### Crystals that contain indium: search by mean nearest-neighbour distance

This search goes through 11 crystals that contain indium until one reaches a mean nearest-neighbour distance of 2.91 Å within 0.04 Å. Calculations use PBE in GPAW, one candidate at a time.

The mean atomic mass is available for each candidate beforehand:

| candidate | mean atomic mass (u) |
|---|---|
| Y2AlInO6 (R3) | 42 |
| Mn2In8NiCu (P422) | 96 |
| Mg3In3Si2 (Pm) | 59 |
| InAgSi2O6 (I-42m) | 37 |
| InAuS (Cmme) | 115 |
| LiInSn (half-Heusler) | 80 |
| In3BP4 (P-43m) | 60 |
| GaInSb2 (Pmn2_1) | 107 |
| In3Au7Sn2Bi3 (P3m1) | 173 |
| YAl2InN4 (P-42m) | 39 |
| AlGaIn4As6 (C222) | 84 |

Previous results for crystals that contain indium show mean atomic mass and mean nearest-neighbour distance rising together in most cases, with a higher mean atomic mass usually paired with a larger mean nearest-neighbour distance. This guides the selection.

The search begins with GaInSb2, whose mean nearest-neighbour distance is 2.73 Å. Below the target, so the search turns to a higher mean atomic mass. InAuS, at 115 u, yields 2.50 Å. For InAuS, the result moved the wrong way. The mean atomic mass is evidently not the only factor. Since the value is too low, we choose In3Au7Sn2Bi3, whose mean atomic mass is higher at 173 u. The result is 2.90 Å. This crystal matches the target of 2.91 Å, and the search ends after three runs.